Calculations with SevenNet-l3i5 in SevenNet are used to determine the pressure at which La2V2O9 (C2/m) attains a lattice parameter c of 6.262 Å, to within 0.020 Å. Runs are possible at no settings other than 0, 2.5, 5, 7.5 and 10 GPa, so the question can be answered only to within the spacing of this set.

A first calculation at 0 GPa yields 6.513 Å. It is known that pressure usually shortens the lattice parameters. With the current value too high, this fixes the side on which the search must continue, and the run with 2.5 GPa returned 6.434 Å.

A straight line through the last two runs reaches the target at about 7.9 GPa. The nearest available setting is 7.5 GPa, which gives 6.256 Å. With this value inside the tolerance, the search comes to an end.